Which of 15 crystals that contain nickel has an elastic constant C44 of 79.0 GPa, within 5.0 GPa? We calculate the elastic constant C44 one candidate at a time with MACE-MPA-0 in MACE.

Earlier calculations provide the following volumes per atom for the candidates.

```
candidate,structure,volume per atom (Å³)
MnNiAuGe,F-43m,15.0
FeCo3Ni3Pd,P4mm,11.7
NiRu4Si10,I4/m,14.3
Ni3Ag2,R-3m,13.8
SmNiPtSi2,I4mm,16.7
NiSn2,P-3m1,21.1
CoNi2PtRu4,P4/mmm,13.1
Al2CoNi,Heusler,11.8
Fe8Co7Ni,P4/mmm,11.7
NiSi,CsCl type,11.1
TaNiSi2,P4/mmm,13.4
MnCo2Ni2CuPt2,P4/mmm,12.8
LuNiBi,half-Heusler,21.9
Y2Fe2Ni6CuPt,P-6m2,14.6
FeNi3,Cu3Au type,11.2
```

Since earlier results for crystals that contain nickel mostly pair a larger volume per atom with a lower elastic constant C44, we choose candidates accordingly.

Our first calculation, for LuNiBi, yields 45.8 GPa.

Since the value falls short, we try NiSn2, whose volume per atom is smaller at 21.1 Å³. It gives 8.2 GPa.

For NiSn2, the value went the wrong way despite its volume per atom, which shows that other factors matter too. The search goes on. Since the value falls short, we try SmNiPtSi2, whose volume per atom is smaller at 16.7 Å³. It gives 52.8 GPa.

Drawing a straight line through the latest two results gives a volume per atom of about 14.1 Å³. We calculate NiRu4Si10 (14.3 Å³) and obtain 63.9 GPa.

The result is below the target. Next is TaNiSi2, with a smaller volume per atom of 13.4 Å³, giving 79.0 GPa.

With 79.0 GPa, TaNiSi2 reaches the target of 79.0 GPa. The search took five runs.